Searching crystals of four elements for a target volume per atom

The question is which of the 8 crystals of four elements reaches a volume per atom of 28.45 Å³ within 0.70 Å³. Each candidate gets its own calculation with PBE in the unnamed plane-wave code.

The candidates and their known mean atomic mass are as follows:

| candidate | mean atomic mass (u) |
|---|---|
| SiGe4SnN8 (P1) | 39.2 |
| SrCaRuO4 (I4mm) | 41.8 |
| AlGaPN (P222_1) | 35.4 |
| Al2In2Sb3As (R3m) | 90.5 |
| ZrTiFe2H2 (Amm2) | 42.1 |
| GaFeAs2O6 (R3m) | 37.1 |
| Mg2CdHgSe4 (Pmm2) | 84.7 |
| NiPdSi4Ge2 (Pm) | 52.8 |

In crystals of four elements, mean atomic mass and volume per atom mostly rise together, according to earlier results. So a higher mean atomic mass points to a larger volume per atom. This guides the choice. The search starts with AlGaPN, whose volume per atom is 15.53 Å³. That is too low. The next candidate has a higher mean atomic mass. It is Mg2CdHgSe4, at 84.7 u, and it gives 28.50 Å³. This crystal is the one sought. No further candidates need checking.